At which biaxial strain in the (001) plane does the volume per atom of Sc3Al3Ga2P8 (Cmm2) come to 22.330 Å³, within 0.030 Å³? Calculations with PBEsol in VASP are used to answer this. Calculations are available only at the following settings: -1.6, -0.8, 0, +0.8 and +1.6 %.

The first setting tried is 0 %, and the value there is 22.196 Å³. As the result to date is too low, and because stretching a crystal usually gives it more volume, the search moves to +1.6 %. This gives 22.464 Å³.

On a straight line through the two latest runs, the target falls at about +0.80 %. At +0.8 %, the nearest setting, the value is 22.335 Å³. This value is acceptable, being within the tolerance, and the search concludes with three runs in all.

The following table gives each of these runs in turn, in the order in which they were carried out.

| strain (%) | volume per atom (Å³) |
|---|---|
| 0 | 22.196 |
| 1.6 | 22.464 |
| 0.8 | 22.335 |